### Search over biaxial strain in the (001) plane for a chosen band gap of SiO2 (rutile)

This section searches for the biaxial strain in the (001) plane at which SiO2 (rutile) has a band gap of 4.96 eV, within 0.02 eV. The runs use PBEsol in VASP 6.6.1. Results are available for 0, +0.75, +1.5 and +2.25 %, and nowhere in between.

The search opens with a run at 0 %, which gives 5.32 eV. Starting from an end of the range produced a value that was too high, so all remaining candidates lie on one side. Next in line is +0.75 %, with a result of 5.19 eV. By a linear estimate from the last two runs, the target lies at about +2.08 %. Running at +2.25 %, the nearest available setting, gives 4.97 eV. This is within the tolerance, so the search ends here.